### Search for a target density among crystals that contain arsenic

Among 13 crystals that contain arsenic, one with a density of 4.01 g/cm³, to within 0.10 g/cm³, is sought. Each candidate is calculated in turn with PBE in VASP 6.6.1. Known values of the mean atomic mass for all candidates are given below.

```
candidate	structure	mean atomic mass (u)
RbAs2	I4/mcm	78
Al2BAs3	P3m1	48
SbAs	R3m	98
Ho2As	P6/mmm	135
GeAs5	P4/mmm	75
ScAl2As3	P-4m2	54
ZnAs	Cmmm	70
GaAs	Pmmn	72
Sn2As2Te	I4/mmm	103
B3As5	Pm-3m	51
B3As	P6/mmm	27
AlAs4	P-43m	65
Al5InAs6	R3	58
```

Among crystals that contain arsenic, a higher mean atomic mass has mostly gone with a higher density in earlier results. The search uses this to pick the next candidate. Sn2As2Te comes first and gives a density of 6.43 g/cm³. The result exceeds the target. AlAs4, whose mean atomic mass is lower at 65 u, follows and gives 4.79 g/cm³. A straight line through the last two points suggests a mean atomic mass of about 47 u, so Al2BAs3, with 48 u, is next. It gives 3.93 g/cm³. The search ends with this crystal, which meets the target of 4.01 g/cm³ after three runs.